## Searching among films that contain gallium for a crystal with a chosen band gap

Target for this search: a band gap of 0.7 eV, within 0.1 eV, among 10 films that contain gallium. Candidates are calculated in turn with PBEsol in the unnamed plane-wave code.

Each candidate's mean nearest-neighbour distance, taken from earlier calculations, appears in the following table.

| candidate | crystal structure | film | mean nearest-neighbour distance (Å) |
|---|---|---|---|
| AgGaS2(110) | I-42d | 14.0 Å | 2.31 |
| TaGaO4(110) | I4_1/amd | 9.1 Å | 1.87 |
| GaAlN2(110) | – | 8 Å, Al at the surface | 2.04 |
| MgGa3Ni4(10-10) | R-3m | 3.6 Å | 2.36 |
| AlGa4As4P(010) | Cm | 4.0 Å | 2.36 |
| AlGaIn3Sb5(11-20) | R3m | 9.0 Å | 2.73 |
| Al3Ga2Sb5(100) | C2 | 19.4 Å | 2.66 |
| La2GaIn(110) | P4/mmm | 5.4 Å | 3.24 |
| ZnGa2S4(101) | I-42m | 4.6 Å | 2.19 |
| GaAgBrN(11-20) | R3m | 6.7 Å | 2.11 |

For films that contain gallium, earlier results indicate that band gap mostly falls where mean nearest-neighbour distance is larger. The search uses this to pick candidates. For the first candidate, La2GaIn(110), the band gap comes out at 0.0 eV. Too low. Next is AlGaIn3Sb5(11-20), whose mean nearest-neighbour distance of 2.73 Å is smaller, with a result of 0.7 eV. With this result the crystal that was looked for has been found.